The aim here is to find the share of Ga replaced by Ge at which the lattice parameter a of GaSb (wurtzite) reaches 4.3562 Å within 0.0030 Å, using r2SCAN calculations in VASP. Runs are available at 0, 5.56, 12.5 and 25 % and at no other settings, which means the setting in question can only be one of these.

A first calculation at 25 % yields 4.4126 Å.

The first run sat at one end of the available settings, and its value came out too high. That left settings on one side only, so the search moved to 12.5 %, which gave 4.3565 Å. Since the value is within the tolerance, the search ends at this run, having used two runs in total.